**Finding the share of Al replaced by Sc that gives AlAgO2 (R-3m) a chosen refractive index at 193 nm**

For AlAgO2 (R-3m), the refractive index at 193 nm should reach 1.56, give or take 0.04. The setting varied is the share of Al replaced by Sc, and each run uses PBEsol in VASP. Runs are available only at the following settings: 0, 33.3, 66.7 and 100 %.

The first run, at 100 %, gives 1.71. A first run at the edge of the range gave too high a value. There is nothing further out to try, so the search moves inward to 33.3 %, which yields 1.38. Drawing a straight line through the last two results puts the target near 70 %. The closest setting on offer is 66.7 %, and it gives 1.57. That is within the tolerance of the target, so the search ends after three runs in total.